The biaxial strain in the (0001) plane at which GeC (wurtzite) reaches a chosen minimum direct gap

For GeC (wurtzite), the aim was to find the biaxial strain in the (0001) plane at which the minimum direct gap reaches 3.421 eV, to within 0.060 eV. The calculations were made with mBJ in VASP. The structures were not relaxed in these calculations but had been relaxed with PBEsol before. Runs are possible only at the following settings: -1, 0, +1 and +2 %.

The starting point was 0 %, where the result was 3.593 eV. Since the value was too high and the direction was not yet known, I made a second run at -1 %, obtaining 3.880 eV.

On a straight line through the two latest runs, the target falls at about +0.6 %. The run at +1 %, the closest available, gave 3.309 eV. The target of 3.421 eV falls between the results for the neighbouring settings 0 % and +1 %. Since neither result is within the tolerance, no setting qualifies. The best available is +1 %, with 3.309 eV, and a linear estimate between the two results gives about +0.6 %.

For completeness, the table below gives every run, in the order in which it was carried out.

```
strain (%)  minimum direct gap (eV)
0                             3.593
-1                            3.880
1                             3.309
```